Finding the biaxial strain in the (0001) plane that gives VW2N3 (R32) a chosen volume per atom

At which biaxial strain in the (0001) plane does the volume per atom of VW2N3 (R32) reach 9.1 Å³, within 0.1 Å³? This is answered by calculations with LDA in VASP. The possible settings for a run are limited to -2.4, -1.2, 0, +1.2 and +2.4 %, so the answer has to be found among these values.

Starting at −1.2 %, the result is 9.3 Å³.

The value so far is too high. Since stretching a crystal usually gives it more volume, the next run moves to −2.4 %, which gives 9.1 Å³. The result lies close enough to the target of 9.1 Å³, and the search stops after two runs.